# Search among crystals of two elements for a chosen Drude plasma energy

This entry searches 13 crystals of two elements for a Drude plasma energy of 8.14 eV, within 0.20 eV. Each candidate is calculated in turn with WC in FLEUR. All calculations start from structures that had been relaxed with PBEsol. For each candidate, the Fermi velocity is known from earlier calculations. The values follow.

| candidate | mean Fermi velocity (×10⁵ m/s) |
|---|---|
| CdAg (CsCl type) | 14.61 |
| TaC (rock salt) | 9.57 |
| ScSb (rock salt) | 6.97 |
| AlAg (R-3m) | 9.40 |
| YAu (CsCl type) | 6.04 |
| LaH2 (fluorite) | 5.08 |
| BaCd (CsCl type) | 6.33 |
| AlRu (CsCl type) | 5.69 |
| TiAl (P4/mmm) | 3.74 |
| CuMo (P4/mmm) | 5.78 |
| YCu (CsCl type) | 5.84 |
| LaMg (CsCl type) | 3.74 |
| LaTe (rock salt) | 6.48 |

Among crystals of two elements, those with a higher Fermi velocity mostly have a higher Drude plasma energy. The search uses this as a guide.

LaH2 is calculated first. It gives 3.96 eV. This is too low. A crystal with a higher Fermi velocity is next: TaC, with 9.57 ×10⁵ m/s. It gives 8.28 eV. This crystal is the one sought. The search ends.